Sought among 8 crystals that contain mercury: a mean nearest-neighbour distance of 2.659 Å, within 0.010 Å. Candidates are calculated one at a time with r2SCAN50 in VASP.

Known mean atomic mass of each candidate:

| candidate | structure | mean atomic mass (u) |
|---|---|---|
| GaHgSbS | R3m | 106.0 |
| ZnHg3Te4 | P-43m | 147.2 |
| HgTe | zinc blende | 164.1 |
| MgHgSn2As4 | I-4 | 95.3 |
| GaHgSbSe | R3m | 117.8 |
| MgHg3Te4 | P-43m | 142.1 |
| GaHgSbTe | R3m | 129.9 |
| Hg3PbTe4 | P-43m | 164.9 |

In earlier results for crystals that contain mercury, mean atomic masses and mean nearest-neighbour distances mostly rise together: a higher mean atomic mass usually means a larger mean nearest-neighbour distance. This guides the choice.

MgHg3Te4 first. Its mean nearest-neighbour distance comes out as 2.786 Å. The value is above the target, so the next candidate has a lower mean atomic mass. This is GaHgSbSe (117.8 u), which gives 2.531 Å. Linear estimate for mean atomic mass: about 130.0 u. Next GaHgSbTe, the nearest remaining at 129.9 u: 2.653 Å. Close enough to 2.659 Å, so this is the crystal sought.